The aim is to find, among 15 crystals of space group Cmc2_1, one with a transverse speed of sound of 2.47 km/s to within 0.08 km/s. Each candidate was calculated in turn with SevenNet-l3i5 in SevenNet.

The table gives the volume per atom of each candidate, taken from earlier calculations.

```
candidate,volume per atom (Å³)
InB2N3,8.4
BaSrHgP2,29.1
B2SbN3,9.9
BaSrCuP2,27.3
Li4SnS3O,17.7
MgTiSnO5,12.6
MoP2,14.9
Li4TiS3O,16.9
LaSbO4,14.0
Li4ZrS3O,18.0
Ag2SiSe3,25.4
Si2As2O,20.1
Si5Sn,24.2
LaTaN2F2,15.1
Ga2InSb3,31.9
```

The choice is guided by earlier results for crystals of space group Cmc2_1: in these, a larger volume per atom usually comes with a lower transverse speed of sound.

First up is Li4ZrS3O: its transverse speed of sound comes out at 2.64 km/s.

Above the target, hence a larger volume per atom: Si2As2O, with 20.1 Å³, gives 2.53 km/s.

That identifies the crystal sought, and no further candidates are needed.